### Matching a target band gap of Ge2SeS (single layer) through adjustment of the biaxial strain in its plane

This section seeks the biaxial strain in its plane for which Ge2SeS (single layer) attains a band gap of 1.11 eV, allowing a deviation of 0.01 eV. The band gap is calculated with LDA using FLEUR. The crystal structures used in these calculations had previously been relaxed with PBEsol. Runs were possible at 0, +0.5, +1 and +1.5 % only, and the discussion below is confined to these settings.

At 0 %, the initial calculation yields a value of 1.00 eV.

The value obtained at the extreme setting used first is too low. This leaves only the settings on one side to be examined, beginning with +0.5 %, for which the calculation gives 1.08 eV.

The previous step brought the value closer to the target without reaching it. Continuing in the same direction, a run at +1.5 % yields 1.15 eV.

The straight line defined by the last two results crosses the target at roughly +0.93 %. The run at +1 %, the nearest setting, gives 1.12 eV.

At +1 %, the calculation gives 1.12 eV, which satisfies the target of 1.11 eV. In total, four runs were required.